The target is a uniaxial stress of -2.475 GPa for BaNaTiBiO6 (F-43m), within 0.500 GPa. I varied the strain along [001] under uniaxial stress and calculated each setting with PBE in GPAW. The runs are limited to -2, -1, +1 and +2 %.

I started at +2 %. That gives 4.103 GPa. Right now the value is too high. Since more stretching needs more tensile stress, I moved to +1 %. The value there is 2.177 GPa. A straight line through the last two runs reaches the target at about -1.4 %. The nearest available setting is -1 %, which gives -2.437 GPa. That result meets the target within the tolerance. No further runs are needed.